### Share of Cd replaced by Mg as a control on the volume per atom of Cd3Se2S (Cmc2_1)

Our target is a volume per atom of 25.4 Å³ for Cd3Se2S (Cmc2_1), within 0.1 Å³. We vary the share of Cd replaced by Mg and calculate each setting with LDA in SIESTA 5.4.2. Runs are available at 0, 33.3, 66.7, 83.3 and 100 % and at no other setting, so the answer must be one of these.

We begin at 0 %, which gives 26.3 Å³.

Our first choice is the setting at one end of the range, and the result is too high. Only one side is left to search. We continue with 66.7 %, which gives 25.2 Å³.

The results at 0 % and 66.7 % enclose the target. A run at 33.3 %, between them, gives 25.7 Å³.

Settings 33.3 % and 66.7 % are neighbours, and their results bracket 25.4 Å³. Neither result is close enough. We report 66.7 % as the closest, at 25.2 Å³, and a linear interpolation puts the target near 53 %.

The following table gathers each of these runs in the sequence we performed them.

| share replaced (%) | volume per atom (Å³) |
|---|---|
| 0 | 26.3 |
| 66.7 | 25.2 |
| 33.3 | 25.7 |